Which of 16 films that contain gallium has an ionisation energy of 6.063 eV, within 0.100 eV? The ionisation energy is calculated with HSE06@PBE in GPAW, one candidate at a time. The crystal structures were relaxed with PBE beforehand.

Each candidate's band gap, as found in earlier calculations, appears in the table below.

```
candidate          crystal structure                    film  band gap (eV)
Al5GaN6(10-10)                  P31m                   4.7 Å            3.1
Li3Al2GaO6(10-10)               P31m                  13.9 Å            3.5
Ga5AsP4(100)                    Imm2                   7.9 Å            1.9
AlGa2Sb3(100)                   Imm2                   4.4 Å            1.7
Ga6AsP5(100)                      C2                  11.8 Å            1.7
GaAs(11-20)                 wurtzite                   6.1 Å            1.5
Ga2SeS2(100)                    Imm2                   7.5 Å            3.2
AlGaO3(11-20)                    R3c                   9.9 Å            3.8
Al4GaAs5(100)                   Imm2                   6.1 Å            0.9
AlGa5N6(10-10)                  P31m                   9.6 Å            3.2
Ga4InP5(100)                    Imm2                   4.0 Å            2.6
Ga3InO6(0001)                      –  9 Å, In at the surface            3.3
AlGaS3(100)                     C2/m                  15.1 Å            2.6
Ga2O3(110)                      C2/m                  12.0 Å            3.5
GaAlP2(11-20)                   P3m1                   9.7 Å            2.4
AlGa2N3(010)                    Imm2                   9.5 Å            3.2
```

For films that contain gallium, earlier results link a larger band gap to a higher ionisation energy in most cases. The choice of the next candidate follows this trend.

First comes GaAs(11-20). Its ionisation energy is 5.690 eV. Since the value lies below the target, Ga5AsP4(100) is chosen next for its larger band gap of 1.9 eV. It yields 5.708 eV. The result is too low. A crystal with a larger band gap follows, GaAlP2(11-20) at 2.4 eV, and gives 6.067 eV. The result lies within the tolerance, so this crystal is the one sought. The search took three runs.